### Screening crystals that contain aluminium by effective electron mass

There are 12 crystals that contain aluminium to choose from, and the one wanted has an effective electron mass of 0.09 mₑ, to within 0.02 mₑ. Its effective electron mass is found by calculations with PBEsol in CP2K 2026.2, done for one candidate after another. From previous calculations, the band gap is known for all of the candidates. These values are collected in the table.

```
candidate,band gap (eV)
LaAlO3 (Imma),3.58
Al4InP5 (R3m),1.06
AlGaIn2N4 (Cm),0.51
SrAl2Ge2O8 (P-3),3.63
Al2In2SbAsP2 (Pmm2),0.55
Al4Sb3As (P-43m),0.62
AlGa2InO6 (R3),2.38
AlCuW2O8 (C2/c),0.82
HfAl2PbO6 (P4/mmm),2.10
BaHfAl2O6 (P4/mmm),2.04
AlIn3N4 (P-43m),0.43
Al2Au2SeS3 (C2),1.45
```

The choice of candidates was guided by a trend seen in earlier results for crystals that contain aluminium: those with a larger band gap mostly have a larger effective electron mass. AlIn3N4 is calculated first, with a result of 0.06 mₑ. The value is too low. The next choice is therefore Al2In2SbAsP2, which has a larger band gap of 0.55 eV, and its result is 0.08 mₑ. With this value inside the tolerance, this crystal is the one that was looked for.